# Tuning the volume per atom of B8PN7 (Pm) through the strain along [010] under uniaxial stress

The target is a volume per atom of 6.522 Å³ for B8PN7 (Pm). A deviation of up to 0.008 Å³ is acceptable. We change the strain along [010] under uniaxial stress and calculate with PET-MAD-S 1.6 in UPET. Keep in mind that only a few settings are available. They are -1.6, -0.8, 0, +0.8 and +1.6 %.

Let us start with 0 %. The result is 6.556 Å³.
The current value is too high. Here the physics helps, since stretching a crystal usually gives it more volume. The next setting is therefore −1.6 %. It gives 6.480 Å³.
From the last two runs, a linear estimate gives about −0.72 %. The nearest available setting is −0.8 %. It yields 6.518 Å³.
That is what we wanted. The target of 6.522 Å³ is reached within the tolerance, and the search ends after three runs.